I go through 8 crystals that contain arsenic one by one, calculating the effective hole mass with MS2 in GPAW, until one is within 0.006 mₑ of 0.205 mₑ. I collect the band gap of each candidate from earlier calculations in the table below.

| candidate | band gap (eV) |
|---|---|
| Al4Sb2AsP (I-42m) | 1.09 |
| Al3AsP2 (P3m1) | 1.72 |
| Li2ScAsS4 (C2/m) | 1.87 |
| ZnSiAs2 (I-42d) | 1.38 |
| Al2AsP (R3m) | 1.74 |
| AlGa2AsP2 (P3m1) | 1.58 |
| Al3SbAs2 (I-4m2) | 1.50 |
| MgGeAs2 (I-42d) | 1.27 |

In earlier results for crystals that contain arsenic, band gaps and effective hole masses mostly rise together, a larger band gap with a larger effective hole mass. That guides which candidate I try.

Run 1 is Al3AsP2, giving 0.355 mₑ. Too high. I switch to a smaller band gap, choosing Al3SbAs2 at 1.50 eV: 0.267 mₑ. Taking the last two results as a straight line, the target lies at a band gap near 1.34 eV, so I calculate ZnSiAs2 (1.38 eV) next: 0.200 mₑ. This crystal meets the target of 0.205 mₑ, and the search is over.